A Young's modulus of 52.56 GPa, within 7.00 GPa, is the target for a search among 10 crystals of four elements. Each candidate is calculated in turn with PBEsol in VASP. Listed below is the mean nearest-neighbour distance of every candidate, as known from earlier calculations.

| candidate | structure | mean nearest-neighbour distance (Å) |
|---|---|---|
| NiIrSiGe | Pmm2 | 2.43 |
| CaSnPbCl6 | P312 | 2.77 |
| AlGaIn2O4 | P-3m1 | 2.04 |
| Al3GaInAs5 | Cm | 2.47 |
| Al4GaSb2As3 | R3m | 2.51 |
| BeCd2SeS2 | P3m1 | 2.33 |
| BaSrHgAs2 | P3m1 | 2.99 |
| Ba6GeSnO2 | Fm-3m | 2.90 |
| Y2VAsO8 | I-4m2 | 1.81 |
| TiTaNbC3 | I4mm | 2.16 |

For crystals of four elements, earlier results indicate that the Young's modulus is mostly lower where the mean nearest-neighbour distance is larger. Candidates are chosen accordingly.

The first candidate is TiTaNbC3, with a calculated Young's modulus of 533.64 GPa. As the last value lies above the target, BaSrHgAs2, with a larger mean nearest-neighbour distance of 2.99 Å, follows. It yields 47.69 GPa. This crystal is therefore the one sought, and the search ends after two runs.